Screening of crystals that contain titanium for a target Young's modulus

Of 9 crystals that contain titanium, one is sought whose Young's modulus comes to 294 GPa, within 6 GPa. Each candidate is calculated in turn with PET-OMat-S in UPET.

The mean nearest-neighbour distance of each candidate is known from earlier calculations and is listed below.

```
candidate         structure  mean nearest-neighbour distance (Å)
MgTiO3                  R-3                                1.916
Ti4Ni4Si2GeSn            Pm                                2.430
Ti2FeSeS2                C2                                2.461
Hf3Ti5N4               Amm2                                2.121
TiNb3O8                P2/m                                2.022
Ti4NbN5                I4/m                                2.112
TiPtRuW                P4mm                                2.597
Ti4Ni7Ge6             Im-3m                                2.483
TiCoP          half-Heusler                                2.358
```

Earlier results for crystals that contain titanium show that those with a larger mean nearest-neighbour distance mostly have a lower Young's modulus. This guides the choice among the candidates. Starting with TiCoP, the result is 255 GPa. Since the value lies below the target, Hf3Ti5N4 is chosen next for its smaller mean nearest-neighbour distance of 2.121 Å. It yields 293 GPa. Its result meets the target of 294 GPa within the tolerance, and the search among the crystals ends.